At which biaxial strain in the (001) plane does the mean nearest-neighbour distance of RuO2 (rutile) reach 1.9489 Å, to within 0.0010 Å? Calculations with MACE-MPA-0 in MACE 0.3.16 answer the question. The available runs cover -3, -2, -1 and 0 % and nothing in between.

The first run, at −2 %, gives 1.9604 Å. It is known that stretching a crystal usually moves its atoms apart. With the current value too high, the search moves to −3 % and obtains 1.9489 Å. This lies close enough to the target to end the search.